The question addressed is which strain along [001] under uniaxial stress gives BeGeP2 (I-42d) a transverse strain of 0.83 % to within 0.08 %. The answer comes from a series of PET-OMat-S calculations in UPET. Runs are possible only at the following settings: -3, -1.5, +1.5 and +3 %.

At +1.5 %, the starting point, the result is -0.39 %.
The latest result is too low. The next setting is taken from the side indicated by the fact that a crystal that is stretched in one direction usually shrinks across it, so the search proceeds to -3 %, where the value is 0.83 %.
This result lies within the tolerance around the target of 0.83 %, so the search stops here after two runs.